The question is which biaxial strain in the (0001) plane gives InAs (wurtzite) a volume per atom of 31.03 Å³, allowing 0.10 Å³. It is settled by PBE calculations in VASP 6.6.1. Of all possible settings, only -3, -1.5, 0, +1.5 and +3 % are covered by calculations.

At +1.5 %, the starting point, the result is 30.30 Å³. It is known that stretching a crystal usually gives it more volume. With the current value too low, the next run uses +3 % and yields 30.98 Å³. Here the result is close enough to 31.03 Å³ to fall within the tolerance, which ends the search.